Among 11 crystals that contain nickel, a crystal with a volume per atom of 15.99 Å³, within 0.30 Å³, is sought. Calculations with PBEsol in VASP are carried out for one candidate after another.

The candidates are listed below together with their known mean atomic mass.

```
candidate             mean atomic mass (u)
NiHg3 (Cu3Au type)                   165.1
Ni2TeSe (P-6m2)                       81.0
CoNi2Cu (I-4m2)                       60.0
KEuNi2As2 (P-3m1)                     76.4
NiAu2PdSi4 (Pm)                       83.9
ScNiPt4 (Cmmm)                       147.3
Al6Ni3PtRu2 (P4/mmm)                  61.3
Ti3Ni5 (Im-3m)                        54.6
MnFe3CoNi (Amm2)                      56.7
LaNiSi2 (Cmcm)                        63.4
MgNi2Ge (Heusler)                     53.6
```

A trend known from earlier results for crystals that contain nickel was used: a higher mean atomic mass mostly goes with a larger volume per atom.

1. For the first candidate, NiHg3, a value of 18.14 Å³ is found.
2. Since the value is too high, a candidate with a lower mean atomic mass is chosen. ScNiPt4 (147.3 u) gives 16.12 Å³.

The target of 15.99 Å³ is matched within the tolerance by this crystal, and the search was closed after two runs.